The question to be answered is at which pressure the density of ScCuS2 (P3m1) reaches 3.959 g/cm³, within 0.010 g/cm³. It is answered by calculations with PBE in VASP. Calculations can be carried out at the following settings only: 0, 1.5, 3 and 6 GPa.

At 0 GPa, the calculation yields 3.896 g/cm³. It is known that pressure raises the density. With the current value too low, the setting is therefore moved to 1.5 GPa, and 3.963 g/cm³ is obtained. The target of 3.959 g/cm³ is thus met within the tolerance, and the search is complete after two runs. If the results are interpolated, exactly 3.959 g/cm³ is expected at about 1.41 GPa.